Tuning the volume per atom of PtSb (NiAs type) by biaxial strain in the (0001) plane

Goal: find the biaxial strain in the (0001) plane at which the volume per atom of PtSb (NiAs type) equals 21.398 Å³ to within 0.040 Å³. Method: r2SCAN calculations in VASP 6.6.1. The available settings are -2, -1, 0, +1 and +2 %. Values between them cannot be run.

At 0 %, the first run gives 20.882 Å³. At this point the result is too low. It is known that stretching a crystal usually gives it more volume. Applying this, the next setting is +2 %, and the run gives 21.390 Å³. This lies within the tolerance around the target, and the search is complete after two runs.